From 12 crystals that contain indium, a crystal with a Debye temperature of 200.9 K, within 20.0 K, was sought. Each candidate was calculated individually with PBE in the unnamed code.

The mean nearest-neighbour distance of each candidate, known from earlier calculations, is listed below.

| candidate | structure | mean nearest-neighbour distance (Å) |
|---|---|---|
| Al3GaIn2P6 | P3m1 | 2.414 |
| Ga2In2AsP3 | Cmm2 | 2.466 |
| GaIn2SbAs2 | P-3m1 | 2.833 |
| InPb | R-3m | 3.473 |
| Al2In4SbAs3P2 | P1 | 2.515 |
| In2Te5 | I4/m | 2.890 |
| ScAl2InO6 | R3 | 1.939 |
| Sc4InN5 | C2/m | 2.229 |
| AlGa3In4O12 | R3 | 1.986 |
| In2SbP | P3m1 | 2.661 |
| GaIn3O6 | R-3 | 2.081 |
| ScInN2 | Fd-3m | 2.286 |

Candidates were selected using the trend found earlier for crystals that contain indium: a larger mean nearest-neighbour distance mostly came with a lower Debye temperature.

The search began with In2Te5, which gave 135.7 K. The next candidate, In2SbP, was chosen for its smaller mean nearest-neighbour distance of 2.661 Å, because the previous value was too low. It gave 218.6 K. This value agreed with the target of 200.9 K within the tolerance, and the crystal was taken as the one sought.